Which of the crystals that contain zinc reaches a target band gap

Using HSE06 in VASP, we calculate the band gap of 11 crystals that contain zinc one after another until one reaches 2.78 eV within 0.10 eV. All crystal structures are relaxed beforehand with PBEsol.

We list the known mean atomic mass of all candidates below.

```
candidate          mean atomic mass (u)
ZnCdO2 (Cmmm)                      52.4
NaZnAs (P4/nmm)                    54.4
SrZn2P2 (P-3m1)                    56.1
ZnPbS2 (P3m1)                      84.2
MgZnSe2 (R3m)                      61.9
ZnHgSeSO8 (Pm)                     42.1
CaZn2P2 (P-3m1)                    46.6
Zn2Al3InO8 (R-3m)                  32.5
ZnBe3O4 (Amm2)                     19.6
Zn4CdTe5 (Cm)                     101.2
TiZnN2 (I-42d)                     35.3
```

Among crystals that contain zinc, a higher mean atomic mass mostly goes with a smaller band gap in earlier results. We use this trend to choose the next candidate.

For ZnBe3O4, the first candidate, we obtain a band gap of 5.53 eV.

Being above the target, this points to a crystal with a higher mean atomic mass, and MgZnSe2, at 61.9 u, yields 2.81 eV.

This crystal therefore matches the target of 2.78 eV, and the search stops after two runs.